# Matching a required ionisation energy among films that contain antimony

Of 14 films that contain antimony, one is sought whose ionisation energy comes to 11.6 eV, within 0.2 eV. Each candidate is calculated in turn with HSEsol in VASP. Before these calculations, the structures had been relaxed with r2SCAN.

The table gives the band gap of the candidates, known from earlier calculations.

\begin{tabular}{lrrr}
\hline
candidate & crystal structure & film & band gap (eV) \\
\hline
Hf2InPt2Sb(110) & I-42d & 4.5 Å & 0.3 \\
In3SbAsP(010) & Imm2 & 8.9 Å & 1.2 \\
LaZnSbO(100) & P4/nmm & 8.4 Å & 1.2 \\
Al4InSb4P(100) & I-4 & 14.4 Å & 0.9 \\
InCdSbS(11-20) & R3m & 4.4 Å & 2.6 \\
GaIn2Sb3(010) & Imm2 & 20.3 Å & 0.7 \\
AlGaSbAs(11-20) & R3m & 4.2 Å & 2.2 \\
ZnSnSb2(110) & I-42d & 8.9 Å & 0.6 \\
B3SbAs2(11-20) & P3m1 & 7.0 Å & 1.0 \\
Al4GaSb5(11-20) & R3m & 8.7 Å & 1.3 \\
GaIn2SbAs2(100) & Imm2 & 8.6 Å & 1.6 \\
RbSbF6(11-20) & R-3 & 15.5 Å & 7.5 \\
MgSb2O6(100) & P4\_2/mnm & 9.4 Å & 3.4 \\
Ga2In2SbAs3(010) & Cm & 6.3 Å & 0.8 \\
\hline
\end{tabular}

The search is guided by a trend seen in earlier results for films that contain antimony: where the band gap is larger, the ionisation energy is mostly higher as well.

For the first candidate, Al4GaSb5(11-20), the ionisation energy comes out as 5.3 eV. The value is too low. With a larger band gap of 7.5 eV, RbSbF6(11-20) is next and gives 11.5 eV. The result lies within the tolerance, so this crystal is the one sought. The search took two runs.